The question is which of 11 crystals that contain oxygen has a band gap of 2.9 eV, within 0.2 eV. The band gap is calculated for one candidate at a time with revTPSS in VASP. All calculations use structures relaxed beforehand with PBEsol. The mean atomic mass of each candidate is already known and is listed in the following table.

```json
[
  {"candidate": "FeSbO3", "structure": "R3m", "mean atomic mass (u)": 45.12},
  {"candidate": "Sr2TiSnO6", "structure": "Fm-3m", "mean atomic mass (u)": 43.78},
  {"candidate": "TiO2", "structure": "Pbcn", "mean atomic mass (u)": 26.62},
  {"candidate": "Mo3O", "structure": "P-31c", "mean atomic mass (u)": 75.96},
  {"candidate": "Nd2TiZnO6", "structure": "P4/mmm", "mean atomic mass (u)": 49.77},
  {"candidate": "SrRuO3", "structure": "cubic perovskite", "mean atomic mass (u)": 47.34},
  {"candidate": "LaSc3B4O12", "structure": "R32", "mean atomic mass (u)": 25.45},
  {"candidate": "SrHfAl2O6", "structure": "P4/mmm", "mean atomic mass (u)": 41.61},
  {"candidate": "BaMoO4", "structure": "I4_1/a", "mean atomic mass (u)": 49.55},
  {"candidate": "EuTi2PbO6", "structure": "P4/mmm", "mean atomic mass (u)": 55.09},
  {"candidate": "CaMgSi2O6", "structure": "R-3", "mean atomic mass (u)": 21.65}
]
```

In earlier results for crystals that contain oxygen, the mean atomic mass and the band gap mostly move in opposite directions, a higher mean atomic mass corresponding to a smaller band gap. This trend directs the search.

For LaSc3B4O12, the first candidate, the calculation gives 4.7 eV.

Being above the target, the result points to a crystal with a higher mean atomic mass. For SrHfAl2O6, with 41.61 u, the calculation gives 2.2 eV.

This is too low, so a crystal with a lower mean atomic mass is taken next: TiO2, with a mean atomic mass of 26.62 u. It gives 2.8 eV.

With this result the search among the crystals is complete, after three runs.